At which biaxial strain in the (11-20) plane does NbN (NiAs type) have a maximum zone-centre phonon frequency without LO shift of 651.77 cm⁻¹? We accept a deviation of 1.00 cm⁻¹. The calculations use PBEsol in the unnamed plane-wave code. You can run the calculation at -0.5, 0, +0.5 and +1 %, but at no other setting.

We start at 0 %. The result is 661.11 cm⁻¹.

The result is above the target. To find the direction, we run at +0.5 %. This gives 652.28 cm⁻¹. This is within the tolerance, so the search ends.